Calculations with LDA in SIESTA, one candidate at a time, should find which of 14 crystals that contain lead has a maximum zone-centre phonon frequency without LO shift of 316.0 cm⁻¹ within 10.0 cm⁻¹.

The following table shows the mean atomic mass, known in advance for every candidate.

| candidate | mean atomic mass (u) |
|---|---|
| MgPbSeC (R3m) | 81 |
| Ge2Pb3C (I-4m2) | 130 |
| PbClF (P4/nmm) | 87 |
| ZnPb3Se2S2 (Cm) | 114 |
| MgPbTeSe (R3m) | 110 |
| Pb2SO (P-4m2) | 116 |
| ZnPbS2 (Pmmn) | 84 |
| ZnPbS2 (R-3m) | 84 |
| Ca2ZrPbO6 (P4/mmm) | 47 |
| GeSnPb2 (P-4m2) | 151 |
| ZnPbS2 (P-6m2) | 84 |
| CdPbO3 (R-3) | 74 |
| GeSn3Pb4 (P2) | 157 |
| CdPbTeS (R3m) | 120 |

To choose among the candidates, the search uses what earlier results show for crystals that contain lead, namely that a higher mean atomic mass mostly comes with a lower maximum zone-centre phonon frequency without LO shift.

1. We begin with CdPbTeS and obtain 189.4 cm⁻¹.
2. A lower mean atomic mass should raise the value, so we try MgPbTeSe (110 u) and find 212.2 cm⁻¹.
3. From a straight line through the last two results, the target corresponds to a mean atomic mass of about 64 u. Of the crystals left, CdPbO3 (74 u) fits best and returns 544.5 cm⁻¹.
4. Joining the last two results by a straight line, we expect the target at a mean atomic mass of about 99 u. PbClF, at 87 u, lies nearest and gives 307.0 cm⁻¹.

That matches the target of 316.0 cm⁻¹, and the search stops after four runs.